This workflow searches for the biaxial strain in the (111) plane that brings the volume per atom of AgBr (rock salt) to 23.790 Å³ (tolerance 0.007 Å³). Each run is a PET-MAD-S 1.6+D3(BJ) calculation in UPET 0.3.1. The workflow supports runs at the following settings only: -1, -0.5, 0, +0.5 and +1 %.

The first run, at +0.5 %, gives 23.769 Å³. At this point the result is too low. It is known that stretching a crystal usually gives it more volume, so the search moves to +1 %, obtaining 23.788 Å³. This meets the target of 23.790 Å³ within the tolerance, which concludes the search.